## A search among crystals of space group R3m for a given maximum zone-centre phonon frequency without LO shift

The task is to identify, among 10 crystals of space group R3m, one with a maximum zone-centre phonon frequency without LO shift of 444 cm⁻¹ within 20 cm⁻¹. Calculations with PET-OMAD-S+D3(BJ) in UPET are carried out for one candidate at a time. For each candidate, the bulk modulus has been determined in earlier calculations. These values are as follows.

<table>
<tr><th>candidate</th><th>bulk modulus (GPa)</th></tr>
<tr><td>Al4SbAs3</td><td>66.2</td></tr>
<tr><td>YAl2InN4</td><td>200.1</td></tr>
<tr><td>Bi2TeSeS</td><td>47.3</td></tr>
<tr><td>In7Sb2As5</td><td>54.8</td></tr>
<tr><td>YSc2In2N5</td><td>186.8</td></tr>
<tr><td>Mg5TeS4</td><td>53.7</td></tr>
<tr><td>Al2Ga3As2P3</td><td>79.2</td></tr>
<tr><td>Al7Sb2As5</td><td>65.6</td></tr>
<tr><td>Zn2PBr</td><td>43.7</td></tr>
<tr><td>Ga7Sb2As5</td><td>63.7</td></tr>
</table>

For crystals of space group R3m, a higher bulk modulus has mostly been accompanied by a higher maximum zone-centre phonon frequency without LO shift in earlier results. This relation is used to direct the search.

1. The search started from Ga7Sb2As5, for which the calculated maximum zone-centre phonon frequency without LO shift is 270 cm⁻¹.
2. As the value is too low, the search moved to a higher bulk modulus, taking Al2Ga3As2P3 (79.2 GPa). The outcome was 456 cm⁻¹.

This crystal meets the requirement, and the search is accordingly closed.